The aim is to find the strain along [0001] under uniaxial stress at which Y2Ni3PCl (R3m) has a uniaxial stress of 0.620 GPa, to within 0.070 GPa. Each trial setting is calculated with PBE using VASP 6.6.1. Runs are available at -2, -1, +1 and +2 % and at no other settings.

At −2 %, the starting point, the calculation yields −0.673 GPa. The value obtained so far is too low. Since more stretching needs more tensile stress, the next run uses +1 %, which gives 0.325 GPa. Fitting a straight line through the last two runs, we expect the target near +1.9 %. The closest setting available is +2 %, and there the result is 0.640 GPa. The result is close enough to the target of 0.620 GPa, and no further runs are needed.